# Matching a required band gap within crystals that contain oxygen

Among 13 crystals that contain oxygen, one with a band gap of 4.8 eV, within 0.2 eV, is sought. Calculations use PBE+D3(BJ) in CP2K, one candidate per run. For each candidate, formation energy is already available from earlier calculations:

```
candidate  structure  formation energy (eV/atom)
ZnSiO3            Cm                       -1.99
Mg6SeSO4       P-3m1                       -1.98
SiO2              C2                       -2.69
Li2CdGeO4       C2/m                       -1.69
SnPbSO2         I4mm                       -0.87
Li2MgGeO4       C2/m                       -2.17
CuBiO3          R-3c                       -0.70
Mg2Cd3O5       I-4m2                       -1.56
CdSnO3           R-3                       -1.35
SnO           Cmc2_1                       -1.15
Ag2SO4          Fddd                       -0.88
Bi4TeSe4O         Cm                       -0.44
AlGaCO            Pm                       -0.81
```

Among crystals that contain oxygen, formation energy and band gap mostly move in opposite directions in earlier results: a higher formation energy goes with a smaller band gap. The search uses this. Bi4TeSe4O is calculated first. Its band gap is 0.2 eV. The result is below the target, so the next candidate has a lower formation energy: ZnSiO3, at -1.99 eV/atom. It gives 1.0 eV. The last value is too low. Moving to a lower formation energy, the next candidate is SiO2, with -2.69 eV/atom. It gives 5.7 eV. To bring the value down, a crystal with a higher formation energy is taken: Li2MgGeO4, at -2.17 eV/atom. Its result is 3.3 eV. Search closed without a match. The results so far and the search rule place the wanted crystal at a formation energy between -2.69 eV/atom and -2.17 eV/atom. None of the untried candidates falls in that interval. Closest result: SiO2, at 5.7 eV.